For Al5Co2 (C2/m), the biaxial strain in the (100) plane is to be found at which the density equals 4.37 g/cm³ within 0.01 g/cm³. To this end, a series of calculations is performed in UPET 0.3.1 with PET-OMAD-S. Runs were possible at 0, +0.8, +1.6 and +2.4 % only, and the discussion below is confined to these settings.

At 0 %, the initial calculation yields a value of 4.46 g/cm³. At +1.6 %, the calculation gives 4.40 g/cm³. This setting was selected because the preceding value was too high and because stretching a crystal usually lowers its density. Drawing a straight line through the two most recent results, the target would be met at approximately +2.40 %. The calculation is therefore made at +2.4 %, the nearest available setting, and gives 4.37 g/cm³. The result agrees with the target of 4.37 g/cm³ to within the tolerance, so no further runs are required.